**Screening crystals of three elements for a given density**

To find which of 16 crystals of three elements has a density within 0.400 g/cm³ of 3.945 g/cm³, I calculated the candidates in turn with LDA, using VASP 6.6.1.

I already had the mean atomic mass for all of them:

| candidate | structure | mean atomic mass (u) |
|---|---|---|
| Zn5Hg3S8 | Pm | 74.1 |
| Ta4P3C | Pm-3m | 103.6 |
| InBiO4 | Cmcm | 64.6 |
| LiFeP | P4/nmm | 31.3 |
| CoNiW2 | Pmmm | 121.3 |
| Zr6CN5 | C2/m | 52.4 |
| Ru3WN4 | P-3m1 | 67.9 |
| Cs4BrCl3 | Pmmm | 89.7 |
| SiSnAs2 | P3m1 | 74.2 |
| Pt4Si3Ge | R3m | 117.2 |
| Al4AsN3 | Pm-3m | 28.1 |
| GaIn3N4 | P-43m | 58.8 |
| Al2SeS | R3m | 41.2 |
| La2I3F3 | Amm2 | 89.4 |
| Y2Ga8Co | P4/mmm | 72.2 |
| Sn3Se2S4 | P-1 | 71.4 |

I chose with one rule in mind: for crystals of three elements, earlier results show the mean atomic mass and the density mostly rise together, so a higher mean atomic mass points to a higher density. I started with Pt4Si3Ge, whose density came out at 13.098 g/cm³. Too high. Next I took Zr6CN5, whose mean atomic mass is lower (52.4 u), and got 7.389 g/cm³. That was too high. I tried Al4AsN3 next, with a mean atomic mass of 28.1 u, which is lower, and found 4.342 g/cm³. So this one fits, and I did not need to look further.